Our question concerns GaSe (P-6m2): which number of layers yields an electron affinity of 3.89 eV within 0.01 eV? We proceed by running r2SCAN+D3(BJ) calculations in GPAW. Structural relaxation was carried out earlier with PBE+D3(BJ) and not repeated for these calculations. Calculations are available only at 1, 2, 3 and 4 layers, so the answer has to be one of these settings.

The search opens with a run at 3 layers, which gives 3.86 eV. The value is below the target. With only one point we cannot tell the direction, so we try 1 layer as well, which gives 3.61 eV. That moved us away from the target, so we go to the other side, to 4 layers, and obtain 3.89 eV. We have thus reached 3.89 eV within the tolerance, and the search finishes here.

Here, in the order they were made, are all the runs discussed above.

```
layers  electron affinity (eV)
3                         3.86
1                         3.61
4                         3.89
```